**Setting the density of TiTaWN3 (Pm) by variation of pressure**

At which pressure does the density of TiTaWN3 (Pm) reach 12.511 g/cm³, within 0.008 g/cm³? This is determined by calculations with rev-vdW-DF2 in CP2K. Only the settings 0, 1.5, 3 and 4.5 GPa are available for calculation.

Starting at 0 GPa, a value of 12.402 g/cm³ is found.

Because pressure raises the density, and the value obtained so far is too low, the search was moved to 3 GPa. This run gave 12.511 g/cm³.

This falls within the tolerance, so no further settings were tried.